This entry documents a search for the biaxial strain in the (0001) plane at which Na5BrCl4 (R-3m) attains an in-plane stress of 0.516 GPa (tolerance 0.100 GPa), using LDA in CP2K 2026.2. Calculations are available only at the following settings: -2.4, -1.2, +1.2 and +2.4 %.

The search begins at +2.4 %, where the result is 1.089 GPa.
As more stretching needs more tensile stress, and the value obtained so far was too high, the search continued with −1.2 %. The result was −0.623 GPa.
On a straight line through the last two results, the target lies at approximately +1.2 %. At +1.2 %, the closest available setting, the value is 0.570 GPa.
As the result falls within the tolerance, the search is complete.